Mean nearest-neighbour distance of SnO (Cmce) as a function of pressure

We search for the pressure that brings the mean nearest-neighbour distance of SnO (Cmce) to 2.1313 Å. The tolerance is 0.0003 Å. All runs use HSE06+D3 in VASP 6.6.1. The runs are limited to 0, 2, 4 and 6 GPa.

We start at 0 GPa. The result is 2.1318 Å. So far the result is too high. Since pressure usually brings the atoms closer together, the next run uses 2 GPa. The result is 2.1304 Å. The search ends without a match. Settings 0 GPa and 2 GPa are neighbours, and 2.1313 Å falls between their results. Neither lies within the tolerance. Closest is 0 GPa, which gives 2.1318 Å. Interpolating between the two results gives about 0.7 GPa.